Question: which of 8 films that contain aluminium has an ionisation energy of 5.94 eV, within 0.05 eV? The ionisation energy is calculated with r2SCAN+D4 in VASP 6.6.1, one candidate at a time. The crystal structures were relaxed beforehand with r2SCAN.

For each candidate, the band gap from earlier calculations is as follows.

```
candidate       crystal structure    film  band gap (eV)
AlIn2SbP2(010)               Imm2   4.3 Å            1.2
AlGa2P3(100)                   C2  17.3 Å            1.4
Al2GaBi3(010)                Imm2  20.2 Å            0.2
AlGaInN3(100)                P2_1   9.8 Å            1.7
AlGa2As3(010)                Imm2   6.0 Å            0.6
Al5As3P2(100)               I-4m2   4.0 Å            2.4
Al5GaN6(10-10)               P31m  14.1 Å            3.5
Al2InSb3(100)               I-4m2   6.7 Å            0.3
```

For films that contain aluminium, earlier results indicate that the ionisation energy is mostly higher when the band gap is larger. This is used to select candidates. Run 1: Al2GaBi3(010), ionisation energy 4.35 eV. This is too low, so a crystal with a larger band gap is next: Al5GaN6(10-10), with a band gap of 3.5 eV. It gives 6.02 eV. Since the result exceeds the target, the search turns to Al5As3P2(100), whose band gap is smaller, at 2.4 eV. Its result is 5.91 eV. This crystal satisfies the tolerance for the target value 5.94 eV, which ends the search after three runs.